Dependence of the minimum direct gap of TlBiSe2 (R-3m) on biaxial strain in the (0001) plane

A series of r2SCAN+rVV10 calculations with VASP was used to identify the biaxial strain in the (0001) plane at which the minimum direct gap of TlBiSe2 (R-3m) comes to 0.249 eV, within 0.007 eV. Calculations are available only at the following settings: -1, 0, +1 and +2 %.

At 0 %, the calculation gives 0.345 eV. This lies above the target. A second run at -1 %, needed to determine the direction of change, yields 0.399 eV. Drawing a straight line through the two most recent runs gives an estimate of about +1.8 %. The nearest setting available is +2 %, which yields 0.254 eV. This lies within the tolerance of the target value, and the search therefore stops here.